The runs below search 13 crystals of three elements for one whose minimum direct gap is 1.503 eV, allowing 0.100 eV either way. Each run covers one candidate and uses r2SCAN in VASP. Structural relaxation was done beforehand with PBEsol, and the values here were calculated on those structures.

The search uses the mean atomic mass of each candidate, already known and given in this table.

| candidate | mean atomic mass (u) |
|---|---|
| Y2Ga5N7 (R-3m) | 44.61 |
| MgZnO2 (Pc) | 30.42 |
| Mg3FeS8 (R-3) | 32.10 |
| Zr3SiO8 (Cmmm) | 35.81 |
| YIn2N3 (P-3m1) | 60.09 |
| Si5GeN8 (F-43m) | 23.22 |
| Ti3SnSe8 (P-4) | 74.51 |
| LiNbS2 (P6_3/mmc) | 40.99 |
| LiInO2 (P6_3/mmc) | 38.44 |
| MgSnO3 (R32) | 38.20 |
| ScAuSe2 (P3m1) | 99.97 |
| Mg2P2O7 (C2/m) | 20.23 |
| ZnSnO2 (P2_1/m) | 54.02 |

Within crystals of three elements, previous results show an opposite trend between the two properties: as the mean atomic mass increases, the minimum direct gap mostly decreases. The next candidate is chosen with this in mind. The search begins with Zr3SiO8, which gives 3.043 eV. To bring the result down, the search picks a crystal with a higher mean atomic mass: YIn2N3 (60.09 u). It gives 1.481 eV. This is the crystal that was looked for, found after two runs.